Among 10 crystals of space group R3 that contain lead, which has a transverse speed of sound of 1.569 km/s, within 0.050 km/s? We calculate the transverse speed of sound for one candidate after another with PET-OMat-S in UPET 0.3.1.

Earlier calculations give the following values of volume per atom for the candidates.

| candidate | volume per atom (Å³) |
|---|---|
| TiFe2PbO6 | 11.9 |
| Ru4SiPb3 | 18.1 |
| Ru4Ge3Pb | 15.9 |
| WGe3Pb3O12 | 18.1 |
| Fe2SnPbO6 | 12.6 |
| Si3Pb3N8 | 13.2 |
| MgCdGePbO6 | 12.1 |
| ZrFe2PbO6 | 12.5 |
| HfFe2PbO6 | 12.5 |
| Ti2MnPbO6 | 12.1 |

Among crystals of space group R3 that contain lead, a larger volume per atom mostly goes with a lower transverse speed of sound, according to earlier results. The search uses this rule.

1. Start with Ti2MnPbO6. The result is 2.627 km/s.
2. The result exceeds the target. We therefore choose Ru4Ge3Pb, whose volume per atom is larger (15.9 Å³), and obtain 2.272 km/s.
3. This result is too high. A crystal with a larger volume per atom is tried next. That is Ru4SiPb3, with a volume per atom of 18.1 Å³. It gives 1.590 km/s.

The search therefore ends with this crystal.